Task: find the pressure that brings the lattice parameter a of Zr3Hf2O10 (R-3m) to 3.5882 Å (tolerance 0.0020 Å). Method: SevenNet-0+D3(BJ), program: SevenNet. Admissible settings: 0, 2.5, 5, 7.5 and 10 GPa. No intermediate values can be computed.

The search begins at 0 GPa, where the value is 3.6006 Å. With the value too high, the next setting is chosen on the side indicated by physics: pressure usually shortens the lattice parameters. This gives 5 GPa, with the result 3.5762 Å. From the last two runs, a straight line puts the target near 2.5 GPa. Taking the closest setting, 2.5 GPa, gives 3.5882 Å. This meets the target: at 2.5 GPa, the value is 3.5882 Å. The search took three runs.

The runs described above are listed below in the order in which they were made.

<table>
<tr><th>pressure (GPa)</th><th>a (Å)</th></tr>
<tr><td>0</td><td>3.6006</td></tr>
<tr><td>5</td><td>3.5762</td></tr>
<tr><td>2.5</td><td>3.5882</td></tr>
</table>